### Search for a target bulk modulus among crystals that contain ruthenium

Calculations with MACE-MPA-0 in MACE 0.3.16, carried out for one candidate at a time, are used to find which of 15 crystals that contain ruthenium has a bulk modulus of 219.50 GPa within 5.00 GPa.

Values of mean nearest-neighbour distance for the candidates, obtained in earlier calculations, are collected in the table below.

```
candidate	mean nearest-neighbour distance (Å)
PtRuO4 (Cmmm)	1.993
Zr2Ni2PtRuSi4 (C222)	2.444
Ba2SrRuO6 (R-3)	2.157
Sr2ZrRuO6 (P4/mmm)	2.182
ZrRuN (Pmn2_1)	2.123
HfRuN (P3m1)	2.155
CuRu (P4/mmm)	2.586
Sr2RuSnO6 (P4/mmm)	2.181
NbRu6Mo (P-6m2)	2.712
La3Al2RuO9 (P4/mmm)	2.065
LaDyRu6B4 (P6/mmm)	2.340
Ni2PtRuSi2Ge2 (Pm)	2.397
Al5Co2PtRu2 (P4mm)	2.540
Sr3HfRuO7 (I4mm)	2.162
NiPdRu6Si4 (Pm)	2.438
```

In earlier work on crystals that contain ruthenium, crystals with a larger mean nearest-neighbour distance were mostly found to have a higher bulk modulus. The search uses this tendency to select candidates. The initial calculation, for Ba2SrRuO6, yields 96.20 GPa. Since the result is too low, NbRu6Mo is chosen next for its larger mean nearest-neighbour distance (2.712 Å). Its calculation yields 288.68 GPa. By a linear estimate, the target corresponds to a mean nearest-neighbour distance of about 2.513 Å. Al5Co2PtRu2, whose mean nearest-neighbour distance of 2.540 Å is nearest among the remaining candidates, yields 192.83 GPa. The last two results, taken on a straight line, point to a mean nearest-neighbour distance of about 2.588 Å. The closest remaining crystal, CuRu with 2.586 Å, gives 203.89 GPa. The search ended without a match. The results so far and the rule that guided the search place the wanted crystal at a mean nearest-neighbour distance between 2.586 Å and 2.712 Å, but none of the untried candidates lies in that range. The closest result was that of CuRu, at 203.89 GPa.